The aim is to find the biaxial strain in the (0001) plane at which TlBiS2 (R-3m) has a band gap of 0.538 eV, to within 0.005 eV. I use PBE in FLEUR MaX-R8.1. I can run calculations only at the following settings: -0.75, 0, +0.75 and +1.5 %.

At 0 %, the result is 0.501 eV. The value is below the target. To find the direction, I run a second point at +1.5 %, which gives 0.434 eV. The linear estimate from the last two runs is about -0.83 %. I run the closest setting, -0.75 %, and get 0.538 eV. The value is close enough to 0.538 eV, so I end the search after three runs.